## Finding a crystal with a chosen band gap among crystals that contain zinc

Using MVS in VASP, we calculate the band gap of 10 crystals that contain zinc one after the other until one of them comes within 0.070 eV of 0.630 eV. The crystal structures had been relaxed with r2SCAN before these calculations.

For every candidate we already know the mean atomic mass, as listed below.

| candidate | mean atomic mass (u) |
|---|---|
| ZnAlAsSe (R3m) | 61.6 |
| Mg2ZnC3N6 (C2/m) | 19.5 |
| ZnS (P6_3mc) | 48.7 |
| ZnCN2 (R-3m) | 26.4 |
| ZnGeO3 (R3c) | 37.2 |
| ZnBiAsSe (R3m) | 107.1 |
| ZnAlNO (Pmc2_1) | 30.6 |
| ScZnAsSe (R3m) | 66.1 |
| Zn3Se2S (P3m1) | 64.4 |
| LiZnSb (half-Heusler) | 64.7 |

In crystals that contain zinc, as earlier results show, the band gap mostly decreases as the mean atomic mass becomes higher. This served as our guide in the search.

Our first candidate, Mg2ZnC3N6, gives a band gap of 3.788 eV.

Since the value is too high, the next choice is ZnBiAsSe, with a higher mean atomic mass of 107.1 u. Its result is 0.619 eV.

This crystal is the one the search was after. Finding it took two runs in total.